Using PBEsol in VASP, we search 10 crystals that contain terbium for one with a maximum atomic spin moment of 5.659 μB, allowing a deviation of 0.010 μB. Candidates are calculated one at a time.

The mean nearest-neighbour distance of each candidate is known from earlier calculations and is listed below.

```
candidate              mean nearest-neighbour distance (Å)
TbZn2Ga (Heusler)                                     2.84
TbH2 (fluorite)                                       2.24
TbTe2 (P4/nmm)                                        3.14
LiTbSn (half-Heusler)                                 2.83
TbCo2Ni3 (Cmmm)                                       2.44
TbZn2Ge (Heusler)                                     2.87
TbLuCr4 (F-43m)                                       2.67
LiTbBi (half-Heusler)                                 2.87
TbVO4 (I4_1/amd)                                      1.81
TbYAl4 (P6/mmm)                                       2.79
```

The choice of candidate is guided by earlier results for crystals that contain terbium, in which a larger mean nearest-neighbour distance mostly came with a smaller maximum atomic spin moment. The first candidate is TbVO4, with a maximum atomic spin moment of 5.849 μB. Since the result is above the target, we look for a larger mean nearest-neighbour distance. TbCo2Ni3, at 2.44 Å, gives 5.777 μB. That is too high. Moving to a larger mean nearest-neighbour distance, we take TbYAl4, whose mean nearest-neighbour distance is 2.79 Å. Its result is 5.808 μB. Against the rule of thumb, TbYAl4 took us further from the target. The mean nearest-neighbour distance is clearly not the only factor, so the search continues. Since the result is above the target, we look for a larger mean nearest-neighbour distance. TbTe2, at 3.14 Å, gives 5.653 μB. This result meets the tolerance, so this crystal is the one we wanted.